Finding the pressure that gives ZnPt (P4/mmm) a target maximum zone-centre phonon frequency without LO shift

Using PET-OMAD-S in UPET 0.3.1, the pressure was adjusted from run to run to bring the maximum zone-centre phonon frequency without LO shift of ZnPt (P4/mmm) to 222 cm⁻¹, within 1 cm⁻¹. The available settings are limited to 0, 2.5, 5 and 7.5 GPa.

Starting at 0 GPa, the value obtained is 201 cm⁻¹. An undershoot at the very first run, which used the outermost setting, leaves a single direction open. Moving one step in that direction, to 2.5 GPa, gives 209 cm⁻¹. Drawing a straight line through the last two results puts the target near 6.6 GPa. At 7.5 GPa, the nearest setting available, the value is 222 cm⁻¹. The setting 7.5 GPa gives 222 cm⁻¹, which is close enough to 222 cm⁻¹. This concludes the search, after three runs.

Each run mentioned above appears in the table that follows, listed in the order in which it was carried out.

```json
[
  {"pressure (GPa)": 0, "max. phonon at Γ, no LO shift (cm⁻¹)": 201},
  {"pressure (GPa)": 2.5, "max. phonon at Γ, no LO shift (cm⁻¹)": 209},
  {"pressure (GPa)": 7.5, "max. phonon at Γ, no LO shift (cm⁻¹)": 222}
]
```